Which of these 10 crystals that contain tungsten has a density of 7.359 g/cm³, to within 0.100 g/cm³? We find out by calculating candidates one after another with PBE+D3(BJ) in VASP. Here is the known mean atomic mass for every candidate.

```
candidate         mean atomic mass (u)
W3MoTe4S4 (P3m1)                   107
NbWMo2Se8 (Imm2)                    92
WAsBr (P6_3mc)                     113
ReWMo2S8 (P3m1)                     68
NbWSe2S2 (Cm)                       83
WTeS (R3m)                         114
WSe3 (P6/mmm)                      105
NbW3Se6S2 (Pm)                      99
W2Mo2Te5S3 (Pm)                    108
ReWMo2S8 (P-6m2)                    68
```

Earlier work on crystals that contain tungsten gives a useful rule of thumb: higher mean atomic mass, mostly higher density. That is what steers the next pick. Our first run is on WTeS, which gives 9.344 g/cm³. Since the value is too high, we try NbWMo2Se8, which has a lower mean atomic mass of 92 u. Result: 7.598 g/cm³. Too high. Next is NbWSe2S2, whose mean atomic mass is lower at 83 u, and it gives 7.163 g/cm³. Closing note on this search. The results so far, read together with the guiding rule, put the mean atomic mass of the wanted crystal between 83 u and 92 u. Among the candidates not yet tried, none has a mean atomic mass in that range. Nearest so far: 7.163 g/cm³, for NbWSe2S2.